Which of 9 crystals of space group Cm has a mean nearest-neighbour distance of 2.5153 Å, within 0.0060 Å? To find out, we calculate the mean nearest-neighbour distance of one candidate after another with PW91 in VASP 6.6.1.

Known values of the mean atomic mass for the candidates are collected in this table.

```
candidate   mean atomic mass (u)
Si3Ge3Sn2                   67.4
In2AsP                      83.9
Ga4Sb2AsP                   78.5
Hf2Ti2ZnAu                 119.2
Si3Ge3Pb2                   89.6
Si3GeSn2                    65.7
Al2AsP                      40.0
Si5GeSn2                    56.3
SiSn                        73.4
```

The choice of candidates is guided by earlier results for crystals of space group Cm, in which a higher mean atomic mass mostly came with a larger mean nearest-neighbour distance.

The search begins with Si3GeSn2. Its calculated mean nearest-neighbour distance is 2.4843 Å. This is too low, so a crystal with a higher mean atomic mass is next: SiSn, whose mean atomic mass is 73.4 u. It gives 2.5192 Å. This is the crystal that was looked for, so the search ends here.